### Crystals of space group P2/m screened for density

I used PET-OMAD-S in UPET to find which of 14 crystals of space group P2/m reaches a density of 2.83 g/cm³. The tolerance was 0.20 g/cm³, and each run covered one candidate.

The candidates and their known mean atomic mass:

| candidate | mean atomic mass (u) |
|---|---|
| YScAlN3 | 33.81 |
| PtSnO4 | 62.96 |
| Li6BrF5 | 18.04 |
| Ag3AuSn4 | 124.43 |
| Ti8Al4CN3 | 34.06 |
| Co2CuPtO4 | 55.06 |
| Lu4Sb2AsP | 131.16 |
| Sn6Te5Se | 119.10 |
| RhRu | 101.99 |
| Ge8Se5S3 | 67.00 |
| Y6ScAlN8 | 44.84 |
| SnPbSeS | 109.24 |
| SiGeSn2 | 84.53 |
| Sc2AlGaN4 | 30.33 |

I went by a trend seen in earlier results for crystals of space group P2/m. Those with a higher mean atomic mass mostly have a higher density.

I started with Co2CuPtO4, which gives 9.31 g/cm³. The result is above the target. I moved to a crystal with a lower mean atomic mass, Li6BrF5 with 18.04 u. It comes out at 2.76 g/cm³. That settles it, after two runs in total.